We require the biaxial strain in the (11-20) plane that brings the strain normal to the plane of Co3Cu (P-3m1) to 1.316 % (tolerance 0.100 %). Runs were made with VASP 6.6.1 at the PBEsol level. Runs are limited to -1.5, -0.75, +0.75 and +1.5 %, and no intermediate settings are available.

At −0.75 % the result is 0.603 %. With the current result too low, the search moves to −1.5 %, because a crystal that is stretched in a plane usually gets thinner across it. The new value is 1.304 %. That is close enough to the target, and the search stops at this point.